Using G0W0@PBE in VASP, we search for the strain along [110] under uniaxial stress at which the minimum direct gap of SrLiGaP2 (I-4m2) equals 1.441 eV to within 0.006 eV. All crystal structures had first been relaxed with PBEsol, and the calculations were then carried out on those structures. The only settings at which we can run the calculation are -2, -1, 0, +1 and +2 %.

The search opens with a run at 0 %, which gives 1.414 eV. This is too low, and a single run does not tell us which way to move, so we make a second run at -2 %. It gives 1.479 eV. A linear estimate from the last two runs places the target near -0.8 %. The nearest setting we can use is -1 %, and there the calculation gives 1.443 eV. This meets the target of 1.441 eV within the tolerance, which brings the search to an end.

All of the runs described above appear in the table below, which keeps them in the order in which they were made.

| strain (%) | minimum direct gap (eV) |
|---|---|
| 0 | 1.414 |
| -2 | 1.479 |
| -1 | 1.443 |